The aim is to find the share of Al replaced by B at which AlAs (zinc blende) attains a volume per atom of 13.6 Å³, to within 0.5 Å³. Calculations with revTPSS in VASP 6.6.1 provide the answer. We restrict the runs to 0, 25, 50, 75 and 100 %, and no intermediate settings are computed.

A first run at 50 % returns 18.1 Å³. We need a second point to find the direction, as the result is too high. At 75 %, the calculation yields 16.0 Å³. The direction is right, but the step falls short. At 100 %, further along, we obtain 13.7 Å³. With this result inside the tolerance, the search concludes.